This search looks for the strain along [0001] under uniaxial stress at which the maximum zone-centre phonon frequency without LO shift of TiS (WC type) hits 387.6 cm⁻¹ to within 0.9 cm⁻¹, using PET-OMAD-S as implemented in UPET. Calculations can be done at -2, -1, 0, +1 and +2 %, and at no other setting.

The first run, at 0 %, gives 392.1 cm⁻¹. Too high, but one point says nothing about the direction. A second run at +2 % gives 382.7 cm⁻¹. A linear estimate from the last two runs points to about +1.0 %. We run at the closest available setting, +1 %, and get 387.4 cm⁻¹. This is within the tolerance, and the search is complete after three runs.